Using VASP with PBE, we search for the pressure at which the lattice parameter a of Mg4SiSnO8 (P2/m) equals 5.055 Å, allowing 0.007 Å. Runs can be performed at 0, 3, 6 and 12 GPa, but not at any intermediate setting.

Starting at 12 GPa, we obtain 5.040 Å. The value we have is too low, and pressure usually shortens the lattice parameters. This places the next run at 6 GPa, which returns 5.075 Å. We close the search with 12 GPa as the best setting, at 5.040 Å, though it is outside the tolerance. The target of 5.055 Å lies between the results for the neighbours 6 GPa and 12 GPa, and a straight line between them meets it at about 9.4 GPa.